The volume per atom of Pb3Te2Se (P-3m1) as a function of pressure

For Pb3Te2Se (P-3m1), we seek the pressure that brings the volume per atom to 32.12 Å³, allowing a deviation of 0.10 Å³. The values come from UPET calculations with PET-OMat-S. Calculations are available at 0, 1, 2 and 3 GPa and at no other settings.

A first calculation is made at 0 GPa and returns 33.55 Å³. With the current result too high, the next step follows from the fact that pressure lowers the volume per atom. That step is 1 GPa, and its value is 32.75 Å³. A straight line through the last two runs reaches the target at about 1.8 GPa. The nearest available setting is 2 GPa, which gives 32.06 Å³. With this result inside the tolerance, the search stops here, having taken three runs.